The task was to determine at which biaxial strain in the (0001) plane MgZnO2 (R-3m) has a band gap of 2.13 eV to within 0.01 eV. I answered it with PBEsol runs in SIESTA 5.4.2. Structural relaxation was done separately, with PBE, before these runs. In this setup, runs are possible only at 0, +0.75, +1.5 and +2.25 %.

I began with a run at 0 %, which gave 2.16 eV. Because the first result was too high at the extreme setting, only one side of the range is left to search. I took +0.75 % next and obtained 2.13 eV. The result lies within the tolerance of the target, so no further runs are needed.